## Screening crystals that contain lanthanum for a specified minimum direct gap

The aim is to find, among 9 crystals that contain lanthanum, one with a minimum direct gap of 4.06 eV, within 0.10 eV. Candidates are calculated one by one with PBEsol in GPAW.

From earlier calculations, the volume per atom values are as follows.

```
candidate           volume per atom (Å³)
LaScTa2O8 (Cm)                    13.301
LaYAl2O6 (R32)                    10.524
Ba2LaSbO6 (R-3)                   15.943
LaBi2ClO4 (P4/mmm)                17.398
La2Ti2O7 (Fd-3m)                  12.710
SrLa2SnO6 (P2_1/c)                15.473
LaInTeSe (R3m)                    32.599
LaLuAl2O6 (R32)                   10.464
LaTaO4 (P-4m2)                    12.323
```

The choice follows a trend seen in earlier results for crystals that contain lanthanum: where the volume per atom is larger, the minimum direct gap is mostly smaller.

Run 1 is SrLa2SnO6. Its minimum direct gap is 1.88 eV. To bring the value up, LaYAl2O6 is taken next, with a smaller volume per atom of 10.524 Å³. It gives 4.59 eV. From the last two points, a linear estimate points to a volume per atom of roughly 11.492 Å³. LaTaO4, with 12.323 Å³, is the nearest candidate left. Its result is 2.47 eV. After three runs, no match was found. The results so far and the rule that guided the search place the wanted volume per atom between 10.524 Å³ and 12.323 Å³, and no untried candidate falls in that range. The closest result was that of LaYAl2O6, at 4.59 eV.